From 8 crystals that contain tellurium, a crystal is to be identified whose effective electron mass is 0.133 mₑ, within 0.006 mₑ. The effective electron mass is obtained one candidate at a time from PBEsol+D3(BJ) calculations in SIESTA. All calculations use crystal structures that had previously been relaxed with r2SCAN. The values of band gap from earlier calculations are collected in the following table.

| candidate | structure | band gap (eV) |
|---|---|---|
| AlAgTeS | P1 | 1.131 |
| AlAgTeS | C2 | 1.157 |
| KNa3In4Te8 | P422 | 0.709 |
| Zn2TeSe | I-42d | 1.293 |
| KNaIn2Te4 | I422 | 0.837 |
| KInTe2 | I4/mcm | 1.003 |
| MgZn3Te2Se2 | C2 | 1.525 |
| K3NaIn4Te8 | P422 | 0.887 |

Among crystals that contain tellurium, the effective electron mass has in earlier results mostly fallen as the band gap rises, and the search is guided accordingly. The first crystal calculated is AlAgTeS (P1), with a result of 0.177 mₑ. To lower the result, the search moves to a larger band gap: Zn2TeSe, with 1.293 eV, gives 0.093 mₑ. The last two results, joined by a straight line, point to a band gap of about 1.216 eV. The nearest candidate left is AlAgTeS (C2) (1.157 eV), which gives 0.176 mₑ. Since the required band gap should lie between 1.157 eV and 1.293 eV, as the results and the guiding rule indicate, and since no untried candidate has a band gap in that interval, the search closes without a result. The closest value found was Zn2TeSe's, 0.093 mₑ.